The task is to find, among 12 crystals of four elements, a crystal with a transverse speed of sound of 3.3 km/s, within 0.1 km/s. The transverse speed of sound is computed for one candidate after another, using PET-OMat-S in UPET 0.3.1. For each candidate, the mean nearest-neighbour distance is known from earlier work. We list them here.

```
candidate     structure  mean nearest-neighbour distance (Å)
Mn3Co3AsP2          P-6                                2.303
SrTiNi2As2          R3m                                2.463
Ti2CrSiC4          P3m1                                1.947
AlFeNiIr           Pmmm                                2.580
Mg2ZnTe2S          P3m1                                2.607
YSc2InN4           P2/m                                2.296
Zn4Te2SeS            P1                                2.492
ScAlIn2N4           R3m                                2.232
TiMn6Al3As3       P-6m2                                2.534
AlGa2InSb4           Cm                                2.710
TiNb2CN2         I4/mmm                                2.139
Mn2Fe3Ni4Pt3         Pm                                2.518
```

Earlier results give us a guide for crystals of four elements. In them, the mean nearest-neighbour distance and the transverse speed of sound mostly move in opposite directions. So a larger mean nearest-neighbour distance points to a lower transverse speed of sound.

First we take AlFeNiIr. Its transverse speed of sound is 2.7 km/s.

The last result lies below the target. We pick Zn4Te2SeS, since its mean nearest-neighbour distance of 2.492 Å is smaller. Its result is 2.2 km/s.

This is unexpected. The result for Zn4Te2SeS is further from the target, although its mean nearest-neighbour distance pointed the other way. Other factors besides the mean nearest-neighbour distance must matter. We carry on. We are below the target. We therefore move to a smaller mean nearest-neighbour distance. The candidate ScAlIn2N4 has 2.232 Å and gives 4.0 km/s.

A linear estimate from the last two results suggests a mean nearest-neighbour distance of about 2.333 Å. Among those left, Mn3Co3AsP2 is nearest, at 2.303 Å. Its result is 3.3 km/s.

The value matches the target within the tolerance. This crystal is the one sought, found after four runs.